At which strain along [100] under uniaxial stress does the density of CoNi2Si6 (Immm) come to 4.789 g/cm³, within 0.005 g/cm³? We settle this by calculations with MACE-MPA-0 in MACE 0.3.16. Calculations are available only at the following settings: -3, -1.5, 0, +1.5 and +3 %.

The first run, at 0 %, gives 4.810 g/cm³. With the result too high, we can rely on a simple physical fact: stretching a crystal usually lowers its density. The setting that this suggests next is +3 %, and it gives 4.758 g/cm³. A straight line through the last two runs reaches the target at about +1.2 %. The nearest available setting is +1.5 %, which gives 4.786 g/cm³. This is within the tolerance, so the search ends here after three runs.